We searched 8 films with (110) faces that contain nickel for a net spin moment per atom of 2.0 μB (tolerance 0.1 μB), calculating one candidate after another with PBEsol in SIESTA 5.4.2. From earlier calculations, the candidates have the following mean nearest-neighbour distances:

| candidate | crystal structure | film | mean nearest-neighbour distance (Å) |
|---|---|---|---|
| Fe3Ni2(110) | – | 8 Å, Fe at the surface | 2.326 |
| Ni(110) | fcc | 12.2 Å | 2.395 |
| Ni2AuPt(110) | – | 8 Å, Au at the surface | 2.547 |
| Ni2CuPt(110) | – | 8 Å, Cu at the surface | 2.464 |
| Fe2Ni2Ru(110) | – | 8 Å, Ru at the surface | 2.365 |
| Ni2Cu(110) | – | 7 Å, Cu at the surface | 2.443 |
| Ni2Pt(110) | – | 7 Å, Pt at the surface | 2.444 |
| FeNi2Pt(110) | Pmmm | 6.3 Å | 2.479 |

The choice is guided by earlier results for films with (110) faces that contain nickel: in these, a larger mean nearest-neighbour distance usually comes with a smaller net spin moment per atom.

The search starts with Ni(110), giving 0.7 μB. Below the target, hence a smaller mean nearest-neighbour distance: Fe3Ni2(110), with 2.326 Å, gives 1.9 μB. At 1.9 μB, Fe3Ni2(110) meets the target, and the search needed two runs.